# Picking a crystal by mean nearest-neighbour distance among crystals of space group P1

The goal is a mean nearest-neighbour distance of 1.9845 Å, within 0.0300 Å. There are 10 crystals of space group P1 to choose from, and each is calculated with PET-OMat-S in UPET only when needed. Each candidate's mean atomic mass is given below. It does not need to be calculated:

| candidate | mean atomic mass (u) |
|---|---|
| Li2AlGa2Ge | 42.2 |
| AlGaIn2Sb4 | 101.7 |
| Mg4SiGe3N8 | 28.5 |
| Li2AlGaTeSe3 | 59.4 |
| Ga6AsP3N2 | 51.2 |
| Mg3ZnGe2Sn2N8 | 39.6 |
| In12BiSb2As3P6 | 93.4 |
| Li2AlInSeS3 | 41.4 |
| Ta3NbN4O4 | 63.0 |
| MgZnGeSnN4 | 42.1 |

Among crystals of space group P1, earlier results show that a higher mean atomic mass mostly goes with a larger mean nearest-neighbour distance. We use this to choose the next candidate.

First, Li2AlInSeS3 is calculated, giving 2.3647 Å. The result is too high, so the search moves to a lower mean atomic mass. For Mg4SiGe3N8, with 28.5 u, the value is 1.8906 Å. A straight line through the last two results puts the target at a mean atomic mass of about 31.1 u. Among the candidates left, Mg3ZnGe2Sn2N8 comes nearest (39.6 u), and it gives 1.9820 Å. The search among the candidates therefore ends with this crystal, whose result lies within the tolerance.